At which share of Ti replaced by V does the lattice parameter c of Ti2N (I4_1/amd) reach 8.60 Å, within 0.01 Å? HSE06 calculations in the unnamed plane-wave code answer this. Calculations are available only at 0, 5, 12.5 and 25 %.

Starting at 0 %, the run gives 8.82 Å. A value above the target at the end of the range leaves only one direction open. The run with 5 % comes next and gives 8.78 Å.

A straight line through the last two runs reaches the target at about 27.5 %. The nearest available setting, 25 %, gives 8.60 Å. This satisfies the tolerance. No more settings are tried.